# The effective hole mass of crystals that contain cadmium compared with a target value

A crystal with an effective hole mass of 0.41 mₑ, to within 0.04 mₑ, is to be found among 11 crystals that contain cadmium. Each candidate is calculated in turn with r2SCAN in VASP 6.6.1. The crystal structures had been relaxed with PBEsol before these calculations.

Listed below, for each candidate, is the minimum direct gap as obtained in earlier calculations.

```
candidate    structure  minimum direct gap (eV)
MgCd2Se3          P3m1                     1.59
Mg4ZnCdO6        P-3m1                     2.79
Cd3SeS2           P31m                     1.43
Cd2HgSeS2         P3m1                     0.43
MgAl4CdO8        F-43m                     4.28
BaCdPF          P4/nmm                     1.44
CdCN2            I-42d                     3.19
CdPbTeS           P3m1                     1.44
BaCdSbF         P4/nmm                     0.55
Zn3CdTe4          P3m1                     1.52
Zn2Cd4Se3S3       P3m1                     1.24
```

In the earlier results for crystals that contain cadmium, the effective hole mass was mostly larger for crystals whose minimum direct gap is larger. This trend guided the order in which candidates were examined.

First, Mg4ZnCdO6 is calculated, giving an effective hole mass of 1.35 mₑ. The last value lies above the target. Moving to a smaller minimum direct gap, BaCdSbF (0.55 eV) is calculated, and 0.35 mₑ is obtained. Since the value is too low, a candidate with a larger minimum direct gap is chosen. Zn2Cd4Se3S3 (1.24 eV) gives 0.39 mₑ. The target 0.41 mₑ is thereby met, so this crystal was taken as the one looked for.